At which share of Sn replaced by Ti does the density of SnO2 (rutile) reach 6.2 g/cm³, within 0.1 g/cm³? PBEsol calculations in the unnamed code answer this. Runs can be done only at 0, 25, 50, 75 and 100 %.

A first calculation at 75 % yields 5.0 g/cm³.

Since one run cannot tell which way raises the value, the next run is at 100 %, giving 4.3 g/cm³.

A straight line through the last two runs reaches the target near 32 %. The nearest available setting is 25 %, which gives 6.3 g/cm³.

The result is close enough to 6.2 g/cm³, and the search ends here.